Using VASP 6.6.1 with LDA, we search for the pressure at which MnCo2 (CdI2 type) reaches a density of 9.83 g/cm³, within 0.01 g/cm³. Calculations are available only at the following settings: 0, 2.5, 5 and 7.5 GPa.

A first run at 2.5 GPa yields 9.91 g/cm³.

The value so far is too high. Since pressure raises the density, the next setting should lie on the side this indicates, so we try 0 GPa. It gives 9.83 g/cm³.

The search therefore ends after two runs, since the result is within the tolerance.